The question taken up next concerns BeTe (rock salt): which pressure gives it a shortest interatomic distance of 2.64 Å, to within 0.02 Å? It is settled by calculations with PBE in the unnamed plane-wave code. Calculations are available at -2, -1, 0, 3, 7, 15, 30, 50, 75 and 100 GPa and at no other settings.

We begin at -2 GPa, where the calculation yields 2.71 Å. With the current result too high, the next step follows from the fact that pressure usually brings the atoms closer together. That step is 3 GPa, and its value is 2.64 Å. The target of 2.64 Å is thereby met within the tolerance, after two runs in all.